Finding the strain along [001] under uniaxial stress that gives GeSnTeSe (Pmn2_1) the wanted band gap

I wanted to find the strain along [001] under uniaxial stress at which GeSnTeSe (Pmn2_1) had a band gap of 0.608 eV, to within 0.006 eV, and ran HSE06@PBE calculations in GPAW to find it. Before these runs, the structures had already been relaxed with rev-vdW-DF2. Runs were possible at -1, 0, +1 and +2 % and at no other settings.

Starting at 0 %, I got 0.571 eV.

The value was below the target, but a single run gave no direction, so I tried +1 % as well. That gave 0.609 eV. Since that was close enough to 0.608 eV, no further runs were needed.